# Crystals of two elements screened by density

Here the question is which of 9 crystals of two elements reaches a density of 5.283 g/cm³, give or take 0.500 g/cm³. The density is computed for one candidate at a time, with PBE+D3 in ABINIT 10.8.3.

The mean atomic mass of each candidate is already known and is listed below.

| candidate | mean atomic mass (u) |
|---|---|
| ZnO (wurtzite) | 41 |
| PtMo (WC type) | 146 |
| AgAu (P4/mmm) | 152 |
| PbO (P4/nmm) | 112 |
| AlRu (CsCl type) | 64 |
| MgB2 (P6/mmm) | 15 |
| TiB2 (P6/mmm) | 23 |
| PdPt (R-3m) | 151 |
| TaRu (P4/mmm) | 141 |

For crystals of two elements, earlier results suggest that the density is mostly higher where the mean atomic mass is higher. We use this as a guide. PbO is the first candidate. Its result is 8.837 g/cm³. The value is too high. AlRu, whose mean atomic mass is lower at 64 u, comes next and gives 8.091 g/cm³. This is too high, so we move to a crystal with a lower mean atomic mass: ZnO, with 41 u. It gives 5.561 g/cm³. This crystal therefore meets the target of 5.283 g/cm³, and the search is complete.